**Looking through films with (010) faces that contain copper for a given work function**

This entry searches 14 films with (010) faces that contain copper for one with a work function of 3.02 eV, allowing 0.07 eV. I calculate candidates in turn with PBEsol, using GPAW 26.7.0.

Below, the candidates are listed with their mean nearest-neighbour distance, taken from earlier calculations.

| candidate | crystal structure | film | mean nearest-neighbour distance (Å) |
|---|---|---|---|
| MgCu2O3(010) | Pmmn | 9.3 Å | 1.97 |
| Ca2Cu(010) | Pnma | 6.2 Å | 2.77 |
| CuAuSe2(010) | – | 8 Å, Cu at the surface | 2.37 |
| CuSe2(010) | Pnnm | 6.1 Å | 2.42 |
| Al5Cu3Ag2(010) | C2/m | 8.3 Å | 2.51 |
| In8CuAu(010) | C222 | 11.9 Å | 2.73 |
| AlCu(010) | P2_1/m | 8.1 Å | 2.45 |
| CoCuSi2(010) | Pmc2_1 | 11.3 Å | 2.29 |
| CuIrGe2(010) | Pnnm | 13.1 Å | 2.45 |
| CdCuGe(010) | Ima2 | 12.7 Å | 2.61 |
| Al3Cu(010) | C2/m | 8.3 Å | 2.59 |
| Al4Cu(010) | Immm | 7.7 Å | 2.66 |
| Ce2ZnCu3(010) | Cm | 4.4 Å | 2.48 |
| Al5Cu3Ir(010) | Imm2 | 19.5 Å | 2.48 |

The choice is guided by earlier results for films with (010) faces that contain copper. In these, crystals with a larger mean nearest-neighbour distance mostly have a smaller work function. The calculation for Al5Cu3Ag2(010), the first candidate, gives 4.72 eV. Too high, so I pick In8CuAu(010), whose mean nearest-neighbour distance is larger at 2.73 Å. Its result is 4.10 eV. The result is above the target. I turn to a crystal with a larger mean nearest-neighbour distance, Ca2Cu(010) (2.77 Å), which gives 3.04 eV. So this is the crystal that fits the target of 3.02 eV. The search ends after three runs.